The question addressed was at which thickness of a film with (100) faces the minimum direct gap of GaTlSe2 (I4/mcm) attains 1.042 eV, within 0.030 eV. It was answered by HSE06@PBE calculations performed with GPAW. The crystal structures had been relaxed beforehand with LDA. Only the settings 3.9, 7.8, 11.7 and 15.6 Å can be used for the runs.

The search was started at 15.6 Å. The result was 0.958 eV. A value below the target was obtained in the first run, which used a setting at one end of the range. The search is therefore continued on the one remaining side, with 7.8 Å. The result is 1.471 eV.

The target falls between the values obtained at 7.8 Å and 15.6 Å. An intermediate run at 11.7 Å gave 1.049 eV. The tolerance is met, and the search is concluded with three runs in total.